**Selecting from films with (010) faces that contain silicon by surface energy**

This search covers 11 films with (010) faces that contain silicon. It seeks a surface energy of 1.871 J/m² (tolerance 0.060 J/m²) and calculates it with PBEsol in GPAW for one candidate at a time. The table lists the mean nearest-neighbour distance of every candidate, taken from earlier calculations.

| candidate | crystal structure | film | mean nearest-neighbour distance (Å) |
|---|---|---|---|
| MoSi2C3(010) | Imm2 | 4.8 Å | 1.82 |
| CoCuSi2(010) | Pmc2_1 | 5.7 Å | 2.31 |
| Si3Ge4C(010) | Cm | 7.5 Å | 2.16 |
| WMoSi4(010) | Cmmm | 7.8 Å | 2.53 |
| SiGeC(010) | Imm2 | 3.4 Å | 1.95 |
| HfSiO4(010) | Cmmm | 13.0 Å | 1.85 |
| TiSiO4(010) | Cmmm | 9.4 Å | 1.83 |
| CoPtSi2(010) | Pmc2_1 | 17.7 Å | 2.29 |
| NbWSi2Ge2(010) | Cm | 9.8 Å | 2.60 |
| Ni2SiGe(010) | Pmn2_1 | 5.3 Å | 2.32 |
| WMoSi3Ge(010) | Amm2 | 6.8 Å | 2.54 |

Earlier results for films with (010) faces that contain silicon show that those with a larger mean nearest-neighbour distance mostly have a higher surface energy. This guides the choice here.

First: WMoSi4(010), with a surface energy of 2.653 J/m².

Above the target. A smaller mean nearest-neighbour distance is tried with Si3Ge4C(010) (2.16 Å), which gives 0.879 J/m².

The last two results, on a straight line, call for a mean nearest-neighbour distance near 2.37 Å. Ni2SiGe(010) comes closest with 2.32 Å and gives 1.915 J/m².

This is the crystal that was sought, and the search ends.